I look for the pressure at which the mean nearest-neighbour distance of AlN (wurtzite) comes to 1.8961 Å, within 0.0009 Å, using PBE in GPAW 26.7.0. I could only run the calculations at 0, 1.5, 3, 4.5 and 6 GPa.

Starting at 0 GPa, I get 1.9062 Å.

So far the result is too high, and pressure usually brings the atoms closer together. I therefore tried 3 GPa next and got 1.8967 Å. It meets the target of 1.8961 Å within the tolerance, so I made no further runs.